I want the strain along [110] under uniaxial stress at which the volume per atom of LiLaBi2 (P4/nmm) reaches 28.869 Å³, within 0.010 Å³. I calculate it with PBE in SIESTA 5.4.2. I have no settings other than -1.5, -0.75, 0, +0.75 and +1.5 % to work with.

First run, at 0 %: 28.835 Å³.

Current result: too low. Because stretching a crystal usually gives it more volume, the next setting is +0.75 %. It gives 28.876 Å³.

That is within the tolerance, so I stop here.